**Locating a crystal with a given formation energy among crystals that contain zirconium**

Using GPAW with PBEsol, we calculate the formation energy of 14 crystals that contain zirconium, one at a time, looking for a value of −2.588 eV/atom within 0.100 eV/atom. The table below lists the mean nearest-neighbour distance of every candidate, taken from earlier calculations.

```
candidate   structure  mean nearest-neighbour distance (Å)
ZrIr        CsCl type                                2.827
Sc2ZrAs2S2       Pmmm                                2.590
ZrHf2TiO8        Pmm2                                2.028
ZrHfSn2Se8         C2                                2.530
ZrO2         fluorite                                2.188
Zr3C2N         P6_322                                2.307
ZrTaSi2          Pmmm                                2.653
ZrHfPb2O6        I4mm                                2.132
ZrNbMo2N4        Cmmm                                2.169
Mg2ZrGeO6        Pmm2                                1.902
BaZr2SnO6        Pmm2                                2.147
CeZr             R-3m                                3.207
Zr7WN8          P-3m1                                2.262
ZrGeO4         Pmn2_1                                1.840
```

Previous work on crystals that contain zirconium shows that a larger mean nearest-neighbour distance mostly comes with a higher formation energy, which gives us a sensible order in which to try the candidates.

1. Our first candidate, ZrHf2TiO8, gives −3.357 eV/atom.
2. This is too low, so the next candidate should have a larger mean nearest-neighbour distance: Zr7WN8, with 2.262 Å. It gives −1.407 eV/atom.
3. The last two results, joined by a straight line, point to a mean nearest-neighbour distance near 2.120 Å. We therefore try ZrHfPb2O6 (2.132 Å), the nearest remaining candidate, and obtain −2.542 eV/atom.

The target of −2.588 eV/atom is met within the tolerance, so this is the crystal we wanted.